## Finding the pressure that gives HfPbSO2 (P4/mmm) a chosen mean nearest-neighbour distance

This section searches for the pressure that brings the mean nearest-neighbour distance of HfPbSO2 (P4/mmm) to 2.281 Å, to within 0.003 Å, using PBEsol calculations in CP2K 2026.2. For this question the available settings are 0, 3, 6, 9 and 12 GPa. No other values can be computed.

At 0 GPa, the first run yields 2.314 Å. It is known that pressure usually brings the atoms closer together. As the value obtained so far is too high, the search moves to 6 GPa, and the result there is 2.283 Å. The result lies within the tolerance, and the search stops here.